Which of 15 crystals of space group P4mm reaches an elastic constant C44 of 107 GPa, to within 2 GPa? Candidates are calculated in turn with EAM in LAMMPS 22 Jul 2025. The following table collects the volume per atom of each candidate from earlier calculations.

| candidate | volume per atom (Å³) |
|---|---|
| CoNiPdPt | 12.90 |
| Fe2CoNi | 11.37 |
| Co2Ni2PdPt3 | 12.82 |
| Fe2Co3Pt3 | 12.38 |
| Fe2Co2NiPt | 11.49 |
| Fe2Co3Cu3 | 11.61 |
| FeNi4Pd2Pt | 12.34 |
| Fe2Co3Ni3 | 11.18 |
| Fe2Co3Pd3 | 12.74 |
| Ti2TaAl11Ni2 | 16.03 |
| Fe2Co2Ni3Pt | 11.40 |
| CoCu2Ag3 | 14.60 |
| Fe5Co4Ni3Pt2 | 11.49 |
| TiTaMo2 | 16.52 |
| Co2NiCu4Pt | 11.81 |

Earlier results for crystals of space group P4mm show that those with a larger volume per atom mostly have a lower elastic constant C44, and this guides the choice of candidates.

The search opens with CoCu2Ag3, at 61 GPa. The value is too low, which points to a smaller volume per atom. The next candidate, Fe2Co3Ni3 at 11.18 Å³, gives 107 GPa. With this result the crystal sought is found, and no further candidates are examined.